**Which of the crystals of space group P4/mmm has the wanted effective hole mass**

The question is which of 11 crystals of space group P4/mmm has an effective hole mass of 1.26 mₑ, within 0.03 mₑ. I calculated the effective hole mass with PBE in VASP, one candidate at a time.

For each candidate, the band gap is already available from earlier calculations:

<table>
<tr><th>candidate</th><th>band gap (eV)</th></tr>
<tr><td>BaCaHf2O6</td><td>3.601</td></tr>
<tr><td>SrHfAl2O6</td><td>2.137</td></tr>
<tr><td>NaAgCl2</td><td>1.359</td></tr>
<tr><td>CsTlIBr</td><td>2.836</td></tr>
<tr><td>CsSnIBrCl</td><td>0.443</td></tr>
<tr><td>Rb2SnPbCl6</td><td>1.421</td></tr>
<tr><td>CsPbI2Br</td><td>1.518</td></tr>
<tr><td>CsRbSn2Cl6</td><td>1.010</td></tr>
<tr><td>CaZr2SnS6</td><td>0.480</td></tr>
<tr><td>Cs2CdPbBr6</td><td>1.406</td></tr>
<tr><td>Cs2GePbCl6</td><td>1.397</td></tr>
</table>

Earlier results for crystals of space group P4/mmm show that a larger band gap mostly goes with a larger effective hole mass, so that's a useful guide for picking the next candidate.

1. Starting with CsSnIBrCl, the calculated effective hole mass is 0.06 mₑ.
2. Too low. Moving to a larger band gap, the next candidate is BaCaHf2O6 (3.601 eV), which gives 1.26 mₑ.

It's within the tolerance, so this is the one. Total: two runs.